Locating a target density for CdGe2SnO7 (C2) by scanning the biaxial strain in the (001) plane

Using MACE at the MACE-MPA-0+D3(BJ) level, we search for the biaxial strain in the (001) plane that brings the density of CdGe2SnO7 (C2) to 5.62 g/cm³ within 0.01 g/cm³. Runs are available at -2.4, -1.6, -0.8 and 0 % and at no intermediate values.

A first calculation at -0.8 % returns 5.66 g/cm³.

Physical reasoning sets the next step: stretching a crystal usually lowers its density. As the value is too high, the search continues at 0 % and obtains 5.61 g/cm³. The result agrees with the target of 5.62 g/cm³ within the tolerance, and the search is complete.